**Matching a set shear modulus within a group of crystals of space group Cm**

We search 12 crystals of space group Cm for a shear modulus of 24 GPa, within 3 GPa. Each candidate needs its own calculation. These use PET-OMat-S in UPET. The mean nearest-neighbour distance of each candidate was calculated earlier. The next table gives these values.

```
candidate,mean nearest-neighbour distance (Å)
YAl2GaN4,1.953
Al3Ga3AsN5,1.981
Ti2NiSe2S2,2.428
Al5Co4Au,2.429
In2CdSnAs3P,2.612
TaBiSe4,2.637
Nb3Si3C5,1.940
BaMg2Al2,2.937
Si8Ge2SnC,2.252
CdAg2SnTe3S,2.644
Al3GaB2AsP5,2.162
Cd3Cu3SeS5,2.362
```

Earlier results for crystals of space group Cm show a trend. Those with a larger mean nearest-neighbour distance mostly have a lower shear modulus. We use this to choose the next candidate.

The first calculation is for Ti2NiSe2S2. It gives 46 GPa. This is too high. So we pick a crystal with a larger mean nearest-neighbour distance: TaBiSe4, with 2.637 Å. It gives 7 GPa. A straight line through the last two results puts the target at a mean nearest-neighbour distance of about 2.546 Å. Of the remaining candidates, In2CdSnAs3P comes nearest, with 2.612 Å. It gives 25 GPa. This is the crystal we were looking for. The search stops here.